We are looking for a maximum gap near the Fermi level of 1.931 eV, within 0.100 eV, among 17 point defects in crystals that contain gallium. The maximum gap near the Fermi level is calculated for one crystal at a time, with PBE in VASP.

Earlier calculations give the change in volume per atom for each candidate, as listed here.

| candidate | crystal structure | defect | change in volume (%) |
|---|---|---|---|
| Al3GaO6 | R-3 | Cd-doped, cell of 40 atoms | 2.78 |
| Al2Ga2SiO8 | Cm | Zn-doped, cell of 26 atoms | 2.82 |
| Ga4AsP3 | R-3m | Si-doped, cell of 32 atoms | −0.45 |
| Al5GaN6 | R3 | Pb-doped, cell of 48 atoms | 2.53 |
| GaAlSb2 | R3m | 14.3% Zn | −0.58 |
| GaP | zinc blende | Zn-doped, cell of 32 atoms | −0.23 |
| GaAlP2 | P-4m2 | In-doped, cell of 32 atoms | 1.50 |
| ScGa2InO6 | R3 | Cd-doped, cell of 40 atoms | 0.36 |
| GaInN2 | P-4m2 | Si-doped, −2% biaxial strain in the (001) plane, cell of 32 atoms | −0.34 |
| Ga3InN4 | Amm2 | 8.33% Pb, −0.5% biaxial strain in the (010) plane | 1.74 |
| YAl4GaN6 | Cm | Ge-doped, cell of 24 atoms | 2.23 |
| Sc2GaN3 | C2/m | Hf-doped, cell of 24 atoms | 0.24 |
| Al2GaInSb4 | P-4m2 | Zn-doped, cell of 32 atoms | −0.37 |
| GaInP2 | R3m | 14.3% Pb, +1.5% biaxial strain in the (0001) plane | 1.13 |
| AlGa2InO6 | R3 | Mg-doped, cell of 40 atoms | 1.65 |
| ScAlGa2N4 | P3m1 | Zn-doped, cell of 32 atoms | 1.16 |
| GaIn5P6 | P3m1 | 6.67% Sn | 0.91 |

Earlier results for point defects in crystals that contain gallium show that those with a larger change in volume per atom mostly have a larger maximum gap near the Fermi level. We use this to guide the choice.

Our first calculation is for Zn-doped Al2GaInSb4, and it gives a maximum gap near the Fermi level of 0.208 eV.

This is too low, so a crystal with a larger change in volume per atom is chosen next: In-doped GaAlP2, with a change in volume per atom of 1.50 %. It gives 1.595 eV.

The last two results define a straight line that meets the target at a change in volume per atom of around 1.95 %. The nearest remaining crystal is Ga3InN4 with 8.33% Pb (1.74 %), which gives 0.361 eV.

So Ga3InN4 with 8.33% Pb did not behave as the rule of thumb predicts. The change in volume per atom does not tell the whole story, but we continue the search. Since the result is too low, Zn-doped Al2Ga2SiO8 comes next. Its change in volume per atom of 2.82 % is larger. The calculation gives 2.975 eV.

A straight line through the last two results puts the target at a change in volume per atom of about 2.39 %. Of the remaining candidates, Pb-doped Al5GaN6 comes nearest (2.53 %), and it gives 1.975 eV.

The result is close enough, so the search can stop here with this crystal.